Task: find the share of Pb replaced by Mg that gives PbO (P4/nmm) a maximum zone-centre vibration frequency of 625.78 cm⁻¹, within 10.00 cm⁻¹. The answer comes from rev-vdW-DF2 calculations done in Quantum ESPRESSO. A run can be set up at 0, 25, 50, 75 and 100 %, but not at any other setting.

Starting at 50 %, the calculation gives 580.95 cm⁻¹.

The result is too low, but a single run does not show the direction. The next run, at 0 %, gives 454.82 cm⁻¹.

A linear estimate from the last two runs points to about 68 %. The closest setting on offer is 75 %. It gives 598.75 cm⁻¹.

A straight line through the last two points crosses the target at about 89 %. Of the available settings, 100 % is nearest. It gives 647.51 cm⁻¹.

The target of 625.78 cm⁻¹ lies between the results for 75 % and 100 %, which are neighbouring settings. Neither result is within the tolerance. The closer one is 100 %, with 647.51 cm⁻¹. A straight line between the two results reaches the target at about 89 %.